The task is to find which of 10 crystals of space group I-4m2 has an elastic constant C12 of 31.4 GPa, within 0.4 GPa. The elastic constant C12 is calculated for one candidate at a time, with LDA in CP2K 2026.2.

The formation energy of every candidate is known from earlier calculations. It is listed below.

```
candidate   formation energy (eV/atom)
In3SbAs2                        −0.158
GaIn2Bi2P                       −0.019
B3SbAs2                          0.149
Ga3SbAs2                        −0.242
GaIn2Sb3                        −0.112
Al2GaAs2P                       −0.480
AlIn2Sb2P                       −0.148
AlGa2P3                         −0.497
Al3SbAs2                        −0.370
In2CuBiSe2                      −0.204
```

Earlier results for crystals of space group I-4m2 show a trend. Those with a higher formation energy mostly have a lower elastic constant C12. This guides the choice. The rule applies only to crystals of space group I-4m2. First candidate: AlGa2P3. The calculation gives 33.3 GPa. This lies above the target. The search moves to a higher formation energy. The candidate is Al3SbAs2 (−0.370 eV/atom), and it gives 26.5 GPa. The last two results suggest, on a straight line, a formation energy of about −0.462 eV/atom. The nearest candidate still open is Al2GaAs2P (−0.480 eV/atom). Its result is 30.3 GPa. In total, three runs were made. None produced the wanted crystal. Judging by the results and the guiding rule, the formation energy sought lies between −0.497 eV/atom and −0.480 eV/atom. No remaining candidate has a formation energy in that span. The closest value, 30.3 GPa, belongs to Al2GaAs2P.